The task is to find the biaxial strain in the (0001) plane giving Al2SbAs (R3m) a band gap of 0.43 eV, to within 0.01 eV. Runs are done with PBE in VASP. Only the settings -2.4, -1.6, -0.8 and 0 % are available for runs.

The first result, at 0 %, is 0.36 eV. Since the first run, at an extreme setting, came out too low, settings on only one side are left. Next: -1.6 %, giving 0.43 eV. The target, 0.43 eV, is met within tolerance. Search complete.